Calculations with LDA in GPAW, done one candidate at a time, were used to find which of 13 crystals of space group Fm-3m has a bulk modulus of 210.6 GPa, within 7.0 GPa.

Each candidate already has a calculated mean nearest-neighbour distance from earlier work. These are the values:

```
candidate,mean nearest-neighbour distance (Å)
Li3Ga,2.68
Li3Ag,2.71
Cs2NaBiF6,2.42
KScTi2O6,2.06
Ba2ZrTiO6,2.15
AlCu3,2.47
Li6MgCl8,2.48
Li3Mg,2.91
Ba2TaSbO6,2.20
Ba2NbAlO6,2.12
Sr2TiSnO6,2.11
NbAlPb2O6,2.08
Cs2TeCl6,2.75
```

Earlier results for crystals of space group Fm-3m show that those with a larger mean nearest-neighbour distance mostly have a lower bulk modulus. That guides the choice here. I started with NbAlPb2O6. Result: 199.8 GPa. Too low. Moving to a smaller mean nearest-neighbour distance, I ran KScTi2O6 (mean nearest-neighbour distance 2.06 Å) and got 209.5 GPa. This crystal meets the target within the tolerance. Total: two runs.